**Searching over the biaxial strain in the (001) plane for a target density in Si3Ge5Sn2 (I-4m2)**

We wish to determine the biaxial strain in the (001) plane that brings the density of Si3Ge5Sn2 (I-4m2) to 4.580 g/cm³, to within 0.009 g/cm³. The calculations are made in tblite 0.8.0 with GFN1-xTB. In the present case, a calculation can be run at -2.4, -1.2, 0, +1.2 and +2.4 % only.

We begin at +2.4 % and obtain 4.500 g/cm³. The value so far is too low. We know that stretching a crystal usually lowers its density, so the next setting to try is 0 %. It gives 4.582 g/cm³.

The value agrees with the target of 4.580 g/cm³ within the tolerance, which concludes the search after two runs. Interpolating between the calculated points, we expect exactly 4.580 g/cm³ at about +0.06 %.